Calculations with PBEsol in VASP 6.6.1 are used to find at which share of Al replaced by B the Debye temperature of AlN (wurtzite) comes to 1267 K, within 50 K. Runs are possible only at 0, 50, 75 and 100 %.

At 75 %, the first run gives 1383 K. Too high. A second run at 50 % is needed to see the trend. It gives 1152 K. The target of 1267 K lies between the results for 50 % and 75 %, which are neighbouring settings. Neither result is within the tolerance. The closest is 50 %, with 1152 K. A straight line between the two results reaches the target at about 62 %.